# Matching a required bulk modulus within a set of crystals that contain boron

Among 10 crystals that contain boron, a crystal with a bulk modulus of 224.5 GPa (tolerance 7.0 GPa) was sought. Each candidate was calculated in turn with PBEsol in Quantum ESPRESSO. The formation energy of each candidate was already known from earlier calculations and is listed below.

\begin{tabular}{lrr}
\hline
candidate & structure & formation energy (eV/atom) \\
\hline
B2PN & I-42d & -0.518 \\
B3P2N & Imm2 & -0.432 \\
GaBPN & P3m1 & -0.489 \\
Zr2AlB6 & R-3m & -0.688 \\
Al2BSb2As & I-4m2 & 0.066 \\
Ga2BP3 & P3m1 & -0.196 \\
GaBAs2 & P-4m2 & 0.016 \\
Al2GaBN4 & I-42m & -1.096 \\
Hf2TiB6 & R-3m & -1.074 \\
TaMo2B6 & R-3m & -0.478 \\
\hline
\end{tabular}

Among crystals that contain boron, earlier data showed formation energy and bulk modulus mostly moving in opposite directions: a higher formation energy usually meant a lower bulk modulus. Candidates were picked accordingly.

A first calculation for GaBPN returned 167.7 GPa. Since the value fell short of the target, Zr2AlB6 was chosen for its lower formation energy of -0.688 eV/atom. The result was 228.9 GPa. The result met the target of 224.5 GPa within the tolerance, so this was the crystal being sought.